The pressure is sought at which the band gap of CdF2 (fluorite) comes to 3.35 eV, within 0.01 eV. The band gap is calculated with PBE+SOC in FLEUR MaX-R8.1. Structural relaxation was done separately, with PBEsol. Only the settings 0, 2.5, 5 and 10 GPa are available for calculation.

Starting at 0 GPa: 3.07 eV.

The starting setting was at one end of the range, and it fell short. Hence only settings on the opposite side are left, and 2.5 GPa is tried next, giving 3.15 eV.

A straight line through the last two runs reaches the target at about 8.8 GPa. The nearest available setting is 10 GPa, which gives 3.35 eV.

3.35 eV at 10 GPa is within the tolerance. Search finished after three runs.